### Crystals of two elements: selection by elastic constant C11

Which of 10 crystals of two elements has an elastic constant C11 of 109.98 GPa, within 10.00 GPa? To answer this, the elastic constant C11 is computed with GFN1-xTB, using tblite 0.8.0, for one candidate at a time. Earlier calculations give the volume per atom of each candidate, as listed in the following table.

```json
[
  {"candidate": "Ge5Sn7 (P3m1)", "volume per atom (Å³)": 29.632},
  {"candidate": "Pt7Sb (Fm-3m)", "volume per atom (Å³)": 15.847},
  {"candidate": "BeSe (zinc blende)", "volume per atom (Å³)": 17.012},
  {"candidate": "Ru11W (R32)", "volume per atom (Å³)": 14.312},
  {"candidate": "TaNb6 (I4/mmm)", "volume per atom (Å³)": 18.745},
  {"candidate": "TiC (rock salt)", "volume per atom (Å³)": 9.798},
  {"candidate": "AlAs (Pa-3)", "volume per atom (Å³)": 19.387},
  {"candidate": "RuO2 (Pa-3)", "volume per atom (Å³)": 9.716},
  {"candidate": "TiC (zinc blende)", "volume per atom (Å³)": 11.968},
  {"candidate": "WS2 (P6_3/mmc)", "volume per atom (Å³)": 17.078}
]
```

Earlier results for crystals of two elements show that those with a larger volume per atom mostly have a lower elastic constant C11. This guides the choice of candidates. The calculation for TiC (zinc blende), the first candidate, gives 235.55 GPa. Since the result is above the target, a crystal with a larger volume per atom is chosen next. This is WS2, whose volume per atom is 17.078 Å³, and its result is 204.68 GPa. Because the last result is too high, the search moves to a crystal with a larger volume per atom, namely AlAs (19.387 Å³). The result is 115.50 GPa. Since this result is within the tolerance of the target value, the search among the candidates is complete.